## Finding the uniaxial strain along z that gives TiO2 (rutile) the wanted pressure

We look for the uniaxial strain along z that gives TiO2 (rutile) a pressure of 5.58 GPa, within 0.30 GPa, using LDA calculations in the unnamed code. Keep in mind that calculations are possible at -2.4, -1.8, -1.2 and −0.6 % only.

At −1.2 %, the first run gives 3.62 GPa.

So far the result is too low, and it is known that stretching a crystal lowers the pressure in it. The search therefore continues with −1.8 % and obtains 5.52 GPa. With this, the result is within the tolerance and we stop after two runs.